Tuning of MgHgTe10 (C2/m) toward a target volume per atom by means of the pressure

For MgHgTe10 (C2/m), the pressure is sought at which a volume per atom of 29.648 Å³ is obtained, with a tolerance of 0.200 Å³. All runs were carried out with PBEsol in GPAW. Only the settings 0, 1, 2 and 4 GPa could be sampled in the runs.

At 0 GPa, a value of 31.471 Å³ is obtained.

Because pressure lowers the volume per atom, and the current value is too high, the search was moved to 1 GPa. There, 30.424 Å³ was obtained.

The last two runs define a straight line that meets the target near 1.7 GPa. The closest setting that can be used is 2 GPa, which gives 29.555 Å³.

This meets the target: at 2 GPa, 29.555 Å³ is obtained.